At what share of Se replaced by S does the longitudinal speed of sound of HgSe (wurtzite) reach 2.980 km/s, within 0.020 km/s? This is determined by calculations with r2SCAN in the unnamed code. Runs can be carried out at the following settings only: 0, 25, 50, 75 and 100 %.

At 75 %, the first calculation yields 3.122 km/s.
As the value is above the target and one run cannot show the direction, the next run is at 100 %. The result is 3.236 km/s.
A linear estimate through the two latest runs gives about 44 %. The run at the nearest setting, 50 %, yields 3.039 km/s.
The last two runs, joined by a straight line, point to about 35 %. At 25 %, the nearest setting available, the result is 2.984 km/s.
The result lies within the tolerance of the target value, so the search is complete after four runs.